Which of 13 crystals that contain tungsten has a Debye temperature of 436 K, within 10 K? The Debye temperature is calculated for one candidate at a time with PBE in VASP. From earlier calculations, the mean nearest-neighbour distance values are as follows.

\begin{tabular}{lrr}
\hline
candidate & structure & mean nearest-neighbour distance (Å) \\
\hline
ZrW & Cmmm & 2.89 \\
ZrWC & P3m1 & 2.20 \\
CuIrW2 & Pmm2 & 2.72 \\
WN & NiAs type & 2.20 \\
Ca2WSeO8 & I-4 & 1.86 \\
ZrWGe & P3m1 & 2.65 \\
NiPtW2 & Pmmm & 2.63 \\
NbW & Cmmm & 2.80 \\
ZrWSi & P3m1 & 2.56 \\
PtW3 & Cu3Au type & 2.82 \\
WSiC2 & R3m & 1.94 \\
ZrWN & P3m1 & 2.18 \\
TiWO4 & I-4m2 & 1.97 \\
\hline
\end{tabular}

Among crystals that contain tungsten, a larger mean nearest-neighbour distance mostly goes with a lower Debye temperature, according to earlier results. The search uses this. Run 1 is PtW3. Its Debye temperature is 331 K. The result falls short of the target. Next is a crystal with a smaller mean nearest-neighbour distance, ZrWSi (2.56 Å), which gives 252 K. The result for ZrWSi moved away from the target, against the rule of thumb. Mean nearest-neighbour distance alone does not decide the outcome. The search continues. Since the value is below the target, a candidate with a smaller mean nearest-neighbour distance follows: TiWO4, at 1.97 Å. Result: 529 K. The straight line through the last two results reaches the target at a mean nearest-neighbour distance of about 2.17 Å, and ZrWN (2.18 Å) is closest among those left. It gives 441 K. This is the crystal sought, and the search ends.